Which of 11 crystals that contain oxygen has a volume per atom of 11.6 Å³, within 0.1 Å³? To find out, the volume per atom is calculated with MACE-MPA-0+D3(BJ) in MACE, one candidate at a time.

For every candidate, the mean atomic mass is known in advance and given in the following table.

```
candidate   structure  mean atomic mass (u)
NbSi2BiO8       I-4m2                    41
SrTi2PbO6       Fm-3m                    49
MgIn2SiO6       P-6m2                    38
BaTi2SnO6      P4/mmm                    45
BaSrZrTiO6        I-4                    46
PbZrO3           Pnma                    69
LaScAl2O6          R3                    33
TaAlO4           C2/m                    45
InCu3O2            P2                    56
La2ScAlO6        I4/m                    45
Ca2SiO4        P2_1/c                    25
```

For crystals that contain oxygen, previous calculations show that those with a higher mean atomic mass usually also have a larger volume per atom, and the search makes use of this trend. To start with, TaAlO4 is calculated and gives 12.0 Å³. That is too high, so the next candidate should have a lower mean atomic mass: MgIn2SiO6, with 38 u. It gives 11.6 Å³. This result is close enough to the target of 11.6 Å³, which makes this crystal the one sought.